For ZrGeO4 (I4_1/a), the biaxial strain in the (001) plane is sought at which the minimum direct gap comes to 4.182 eV (within 0.040 eV). The runs use r2SCAN in the unnamed code. Only the settings 0, +1.5, +3 and +4.5 % are available for runs.

A first run at 0 % yields 4.724 eV. An extreme setting was tried first, and its value is too high. The search therefore moves to the remaining side, starting with +1.5 %, which yields 4.464 eV.

By a straight line through the last two points, the target lies at about +3.1 %. +3 % is nearest and gives 4.199 eV. That is within the tolerance. The search stops here, after three runs.